Screening crystals of space group Cm for a chosen mean nearest-neighbour distance

Target: a mean nearest-neighbour distance of 2.73 Å (tolerance 0.04 Å) among 12 crystals of space group Cm. I run r2SCAN in VASP on one candidate after another. I already have the mean atomic mass for each of them:

| candidate | mean atomic mass (u) |
|---|---|
| Nb3Te5Se | 111 |
| Mg2ZnCd2Hg3Te8 | 123 |
| Lu2SiGeO7 | 51 |
| Ge7Te3Se3S | 83 |
| CaNbVO6 | 31 |
| Ta3NbAs2P2 | 106 |
| Si3Sn6Pb | 100 |
| HfPt2TeSe3S2 | 111 |
| CdHg3Pb2Te4Se2 | 150 |
| Si3Sn6C | 81 |
| TaNb2VO10 | 41 |
| SiGeN2O | 29 |

I go by a trend from earlier results for crystals of space group Cm: the ones with a higher mean atomic mass mostly also have a larger mean nearest-neighbour distance. Run 1 is SiGeN2O, giving 1.70 Å. The result is too low. Next is Mg2ZnCd2Hg3Te8, with a mean atomic mass of 123 u, which is higher. It gives 2.77 Å. It matches 2.73 Å within the tolerance, so this is the crystal I wanted.